There are 12 crystals that contain titanium to choose from. The aim is a bulk modulus of 133.9 GPa, within 10.0 GPa. Candidates are calculated one after the other with r2SCAN+rVV10 in VASP.

The volume per atom of every candidate is known from earlier calculations. It is shown below.

```
candidate   structure  volume per atom (Å³)
TiNi3      Cu3Au type                 11.33
TiC         rock salt                 10.11
HfTiS4          P-3m1                 20.81
TiMoN2           Imm2                  9.76
TiO             Pm-3m                 11.12
TiN         rock salt                  9.47
SrTi2PbO6       Fm-3m                 12.02
TiAs        rock salt                 17.23
TiS2           P6_3mc                 19.61
TiRu        CsCl type                 14.39
TiSnSe4          P3m1                 24.59
TiSiC2          P-6m2                 11.47
```

Earlier results for crystals that contain titanium help here. In them, volume per atom and bulk modulus mostly move in opposite directions. The choice of candidate follows from this.

The search begins with TiSnSe4, which gives 34.6 GPa. Since the result is too low, the next candidate has a smaller volume per atom. It is TiS2, whose volume per atom is 19.61 Å³. The calculation gives 42.4 GPa. The value lies below the target. So the next candidate should have a smaller volume per atom. We take TiRu, whose volume per atom is 14.39 Å³. The result is 239.4 GPa. Drawing a straight line through the two latest results gives a volume per atom of about 17.19 Å³. The nearest candidate left is TiAs, with a volume per atom of 17.23 Å³. Its result is 127.6 GPa. The value meets the target of 133.9 GPa. The search ends with this crystal.